Screening crystals that contain selenium for a given band gap

The aim is to find, among 11 crystals that contain selenium, one with a band gap of 0.6 eV, to within 0.1 eV. Candidates are calculated one after another with PBE, using GPAW. Before these calculations, the structures had been relaxed with PBEsol.

Each candidate's mean atomic mass is known beforehand:

```
candidate,mean atomic mass (u)
Mg4Te3Se (P3m1),69.9
MgCd3Se2S2 (Cmm2),72.9
PtSn3Se2S6 (R-3m),75.1
Y3BiSe2O4 (Amm2),69.8
CdHgTeSe (R3m),129.9
Cd6Te3SeS2 (P31m),100.0
Y3CuTeSeS3 (P-6),70.3
ZnCu2GeSe4 (I-42m),72.6
Mg5HgTe2Se3S (Cm),70.5
ScAlGa2Se6 (R3),68.5
SnPbTeSe (P4/mmm),133.1
```

Earlier results for crystals that contain selenium show that those with a higher mean atomic mass mostly have a smaller band gap. This guides the choice of the next candidate.

The search begins with SnPbTeSe, whose band gap is 0.0 eV. Below the target. Next is Cd6Te3SeS2, with a mean atomic mass of 100.0 u, which is lower. The calculation gives 0.2 eV. Since the value lies below the target, we take MgCd3Se2S2, whose mean atomic mass is lower at 72.9 u. Its result is 1.3 eV. That is above the target, so the next candidate has a higher mean atomic mass: PtSn3Se2S6, at 75.1 u. It gives 0.6 eV. The result is within the tolerance. This is the crystal we were searching for.